At which share of O replaced by N does the maximum gap near the Fermi level of YAlO3 (R32) reach 2.789 eV, give or take 0.007 eV? Calculations with r2SCAN in the unnamed plane-wave code can answer that. The choice is limited to the settings that can actually be calculated, namely 0, 2.38, 4.17 and 16.67 %.

The search opens at 4.17 %, with a result of 2.773 eV.

The value is below the target, and it is not yet clear which way the setting should change. At 2.38 % the result is 2.790 eV.

That is within the tolerance, so the search ends here after two runs.